**A target longitudinal speed of sound among crystals of space group Cm**

Target: a longitudinal speed of sound of 8.93 km/s, within 0.10 km/s, among 12 crystals of space group Cm. Each candidate is calculated with PBE in VASP, one after the other. The table below collects the mean nearest-neighbour distance of all candidates, as obtained in earlier calculations.

```
candidate,mean nearest-neighbour distance (Å)
MgBeO2,1.7468
Ga4SbAs2P,2.4591
GaIn3Sb4,2.7846
AlGaSbAs,2.5410
Mg6SbAs3,2.6959
AlGa3SbAs2P,2.4717
CsK3Se6,2.8191
MgZnCd2Te4,2.7621
Al2Ga2SbAs2P,2.4625
Ga4SbAsP2,2.4346
Al3GaIn2P6,2.4109
SnPb2SeS2,2.8781
```

The choice of candidate follows a trend from earlier results for crystals of space group Cm: where the mean nearest-neighbour distance is larger, the longitudinal speed of sound is mostly lower. The search starts with CsK3Se6, which gives 2.50 km/s. To raise the result, the search moves to a smaller mean nearest-neighbour distance, choosing MgBeO2 (1.7468 Å). Its result is 8.91 km/s. That is within the tolerance, which ends the search with this crystal.